# Si3Sn (P3m1): the biaxial strain in the (0001) plane that gives a chosen mean nearest-neighbour distance

The mean nearest-neighbour distance of Si3Sn (P3m1) is to be brought to 2.430 Å, within 0.001 Å, by choosing the biaxial strain in the (0001) plane. The calculations use tblite with GFN1-xTB. Calculations can be done at -2.4, -1.6, -0.8 and 0 % and at no other setting.

A first calculation at 0 % yields 2.442 Å.
It is known that stretching a crystal usually moves its atoms apart. With the current value too high, the search continues at -0.8 %, which yields 2.436 Å.
By a linear estimate from the last two runs, the target lies at about -1.60 %. The next run is at -1.6 %, the nearest available setting, and gives 2.430 Å.
With this value the target of 2.430 Å is met, and no further run is needed.